Here I try to find, out of 10 crystals of space group P4/mmm, one whose formation energy is -2.4293 eV/atom within 0.1000 eV/atom. Each candidate is calculated separately with PBEsol in VASP 6.6.1. The table gives the mean nearest-neighbour distance of each candidate, taken from earlier calculations.

```
candidate  mean nearest-neighbour distance (Å)
Co2IrRu                                 2.5530
CdCu                                    2.7193
MnCdTe2                                 2.9280
KInSn2O6                                2.1619
AgHg2N                                  2.2557
CsNaNb2O6                               2.1728
FeCo2Pd                                 2.5534
MnNi                                    2.4846
LaAl2FeO6                               1.9815
MnAl2Ni3                                2.4756
```

Among crystals of space group P4/mmm, those with a larger mean nearest-neighbour distance have mostly shown a higher formation energy in earlier results. I relied on this when selecting candidates. My first calculation is for MnCdTe2 and gives -0.0650 eV/atom. Too high, so next comes AgHg2N with a smaller mean nearest-neighbour distance of 2.2557 Å, giving 0.8329 eV/atom. The result for AgHg2N moved away from the target, against the rule of thumb, so the mean nearest-neighbour distance is not all that counts. I continue the search. To bring the value down, I pick LaAl2FeO6, with a smaller mean nearest-neighbour distance (1.9815 Å), and get -2.4761 eV/atom. LaAl2FeO6 meets the target with -2.4761 eV/atom, after three runs.